### Screening of crystals that contain phosphorus by Young's modulus

To find which of 12 crystals that contain phosphorus has a Young's modulus of 128 GPa within 3 GPa, calculations with PET-OMAD-S in UPET 0.3.1 were carried out candidate by candidate. For each candidate, the mean nearest-neighbour distance is known from previous calculations and is shown in the table below.

```
candidate          mean nearest-neighbour distance (Å)
Na3PSe3 (P2_13)                                  2.585
Sr6BiPN2 (Fm-3m)                                 2.754
Ca2Mg4Bi3P (P3m1)                                2.856
Al2InP3 (P3m1)                                   2.391
Al3InAs3P (Pmm2)                                 2.432
Al2InSbP2 (I-4m2)                                2.469
Ga4SbPN2 (I-42m)                                 2.150
SrCaCd4P4 (C2/m)                                 2.680
Ca2As5P (Cm)                                     2.529
In2PbP2 (Cmcm)                                   2.592
BaCd2P2 (P-3m1)                                  2.755
LiNi2P2 (I4/mmm)                                 2.319
```

The selection was guided by earlier results for crystals that contain phosphorus, in which a larger mean nearest-neighbour distance is mostly accompanied by a lower Young's modulus. The calculation for SrCaCd4P4, taken first, gave 86 GPa. Too low a result led to the choice of a crystal with a smaller mean nearest-neighbour distance, namely Al2InP3 (2.391 Å), which yielded 94 GPa. This result is too low, so a candidate with a smaller mean nearest-neighbour distance was taken next: Ga4SbPN2, with a mean nearest-neighbour distance of 2.150 Å. It gave 129 GPa. Since the result corresponds to the target of 128 GPa, this crystal was taken as the one sought.